Our question is at what strain along [100] under uniaxial stress the uniaxial stress of CoNiPt2Ge4 (Pm) reaches 0.617 GPa, allowing a tolerance of 0.200 GPa. To answer it, we run calculations with PET-OMat-S in UPET 0.3.1. Only -1.6, -0.8, +0.8 and +1.6 % are available as settings for the runs, and any answer must be chosen from among them.

At -0.8 %, the starting point of the search, the result is -0.976 GPa.

Since the result so far is too low and since more stretching needs more tensile stress, the sensible next step is +1.6 %. Running it gives 1.418 GPa.

A linear estimate from the last two runs points to roughly +0.80 %. The nearest setting we can use is +0.8 %, which gives 0.726 GPa.

That result is close enough to the target, 0.617 GPa, and the search ends after three runs.